Target: a defect formation energy of 2.948 eV, within 0.600 eV. Candidates: 15 hafnium vacancies. Each is calculated in turn with r2SCAN, using VASP 6.6.1. Known maximum shifts of a host atom of the candidates, from earlier calculations:

```
candidate	crystal structure	defect	max. shift of a host atom (Å)
ZrHfO4	Pc	Hf vacancy, cell of 23 atoms	0.91
HfTiCO	R3m	Hf vacancy, cell of 27 atoms	0.18
BaHfS3	I4/mcm	Hf vacancy, cell of 29 atoms	0.47
Mg2Hf3O8	P6_3mc	Hf vacancy, cell of 25 atoms	0.87
Hf4BN3	Pm-3m	Hf vacancy (next to 6 N), cell of 31 atoms	0.13
Hf2Pd	I4/mmm	Hf vacancy, cell of 26 atoms	0.18
ZrHf3O8	Amm2	Hf vacancy (site 1 of 2), cell of 23 atoms	0.29
Hf2Ti4C3N3	Cm	Hf vacancy (next to 2 C and 4 N), cell of 35 atoms	0.14
HfNbCN	R3m	Hf vacancy, cell of 27 atoms	0.18
Zr2Hf2N3	R3m	Hf vacancy (3-fold site), cell of 27 atoms	0.12
ZrHf4N5	C2/m	Hf vacancy (site 1 of 2), cell of 29 atoms	0.13
ZrHf2TiO8	I-42m	Hf vacancy, cell of 23 atoms	0.81
HfPtSi	Pnma	Hf vacancy, cell of 23 atoms	0.13
ZrHfSe4	–	Hf vacancy, sheet, cell of 23 atoms	0.77
Hf3CN2	C2/m	Hf vacancy (site 1 of 4), cell of 23 atoms	0.13
```

Earlier results for hafnium vacancies show that those with a larger maximum shift of a host atom mostly have a higher defect formation energy. This guides the choice. Starting with the Hf vacancy in ZrHfSe4, the calculation gives 7.546 eV. Too high, so next a crystal with a smaller maximum shift of a host atom: the Hf vacancy in BaHfS3, at 0.47 Å. It gives 9.594 eV. The Hf vacancy in BaHfS3 does not follow the guide, as its result moved away from the target. So more than maximum shift of a host atom matters, and the search continues. To lower the result, the next crystal has a smaller maximum shift of a host atom: the Hf vacancy in Zr2Hf2N3, 0.12 Å, giving 3.338 eV. The search is over: this is the crystal sought. Total: three runs.